Sought here is the share of S replaced by Se that gives NaCu4S4 (P-3m1) a lattice parameter c of 12.5756 Å within 0.0300 Å. The values come from r2SCAN in VASP. Runs are possible only at 0, 25, 50, 75 and 100 %.

With 25 % as the starting point, the value is 12.2336 Å. With the value below target and no direction yet known, a run at 50 % follows and yields 12.3521 Å. Drawing a straight line through the last two points puts the target near 97 %, so 100 % comes next and gives 12.6397 Å. Results at 50 % and 100 % lie on either side of the target. At 75 %, between them, the value is 12.4699 Å. Neither 75 % nor 100 % hits the target of 12.5756 Å within the tolerance, although the two neighbouring settings bracket it. With 12.6397 Å, 100 % comes closest. On a straight line between their results, the target falls at about 91 %.